### Tuning the volume per atom of Si5GeC4 (Imm2) by strain along [100] under uniaxial stress

This section searches for the strain along [100] under uniaxial stress that brings the volume per atom of Si5GeC4 (Imm2) to 11.74 Å³, within 0.02 Å³. All runs use PET-MAD-S 1.6 in UPET. We can only run the calculations at -2, -1, 0, +1 and +2 %.

At 0 %, our first run yields 11.89 Å³. So far the result is too high. We know that stretching a crystal usually gives it more volume. This points to −2 %, which yields 11.73 Å³. Since the value is within the tolerance, the search ends. Interpolation between the runs places the exact value of 11.74 Å³ at about −1.88 %.